Among 10 crystals of space group R-3c, a crystal with a transverse speed of sound of 3.3 km/s, within 0.1 km/s, is sought. The candidates are calculated individually with PET-OMAD-S in UPET 0.3.1. The table below lists the volume per atom of each candidate, taken from previous calculations.

```
candidate,volume per atom (Å³)
AlBO3,7.941
ZnCO3,9.333
Rh2O3,10.414
LuBS3,20.569
In2O3,12.784
Ga2S3,17.994
InBO3,10.505
Al2S3,17.085
NaNO3,12.486
Ga2O3,9.724
```

The selection is guided by a trend seen in earlier results for crystals of space group R-3c: those with a larger volume per atom tend to have a lower transverse speed of sound. LuBS3 is calculated first. Its transverse speed of sound is 2.2 km/s. The last value being too low, Al2S3 follows, with a smaller volume per atom of 17.085 Å³. It returns 4.3 km/s. Drawing a straight line through the last two points gives a volume per atom of approximately 18.744 Å³. Among the candidates not yet calculated, Ga2S3 (17.994 Å³) is nearest, and it gives 2.6 km/s. Result: no crystal found. Judging by the results so far and the rule that guided the search, the volume per atom of the sought crystal is expected to lie between 17.085 Å³ and 17.994 Å³. No untried candidate lies in this interval. The closest result was 2.6 km/s, for Ga2S3.